# Mean nearest-neighbour distance of MgZnO2 (P-4m2) as a function of biaxial strain in the (001) plane

Task: find the biaxial strain in the (001) plane at which MgZnO2 (P-4m2) has a mean nearest-neighbour distance of 1.9894 Å, give or take 0.0008 Å. Each run uses SevenNet-l3i5 in SevenNet. Runs are only possible at -2, -1, 0, +1 and +2 %.

At 0 %, the starting point, the value is 1.9948 Å. So far the value is too high. Since stretching a crystal usually moves its atoms apart, the search moves to -2 %. The result is 1.9871 Å. A straight line through the last two runs reaches the target at about -1.4 %. The nearest setting available is -1 %. It gives 1.9910 Å. We stop here with no setting found. Between the neighbours -2 % and -1 %, the results straddle 1.9894 Å. Neither is within the tolerance. -1 % is nearest, giving 1.9910 Å. A straight line through both results hits the target at around -1.4 %.